### Matching a set longitudinal speed of sound within a group of crystals that contain magnesium

Which of 8 crystals that contain magnesium has a longitudinal speed of sound of 4.07 km/s, within 0.05 km/s? The longitudinal speed of sound is calculated for one candidate at a time, with PET-MAD-S 1.6 in UPET 0.3.1.

The table lists the candidates with their known mean atomic mass.

```
candidate	mean atomic mass (u)
Mg4Te3S (P-4m2)	64.01
Mg2Cd3Te3Se2 (Cm)	92.66
MgCd2HgSe4 (I-42m)	95.70
MgBeCd2Te4 (P3m1)	96.07
Mg4TeS3 (P3m1)	40.12
Mg2AuN (R3m)	64.90
Mg3Sn (Cu3Au type)	47.91
MgAlSe2I (P2/m)	67.23
```

The search was guided by earlier results for crystals that contain magnesium. In these, the longitudinal speed of sound is mostly lower where the mean atomic mass is higher.

The first candidate is MgBeCd2Te4. Its longitudinal speed of sound is 3.44 km/s.

This lies below the target. A lower mean atomic mass is needed. MgAlSe2I has 67.23 u and gives 3.86 km/s.

From the last two results, a linear estimate gives a mean atomic mass of about 52.81 u. The next candidate is Mg3Sn, with 47.91 u. It gives 4.81 km/s.

The last two results define a straight line. It reaches the target near a mean atomic mass of 62.96 u. Mg4Te3S, with 64.01 u, is closest. It yields 4.09 km/s.

The crystal meets the condition. The search took four runs.